**Finding the pressure that gives Al3AsP2 (P3m1) a target lattice parameter c**

The question is at which pressure the lattice parameter c of Al3AsP2 (P3m1) reaches 9.4570 Å, within 0.0080 Å. I answered it with GFN1-xTB calculations in tblite. For this I'm restricted to runs at 0, 1, 2 and 4 GPa.

My first run was at 0 GPa, which gives 9.6210 Å. The result so far is too high, and pressure usually shortens the lattice parameters. That points to 1 GPa, and the run there gave 9.5764 Å. A linear estimate from the last two runs gives roughly 3.7 GPa, so the next run was at 4 GPa, the closest I can do, with 9.4580 Å. Since this is within the tolerance, I ended the search here.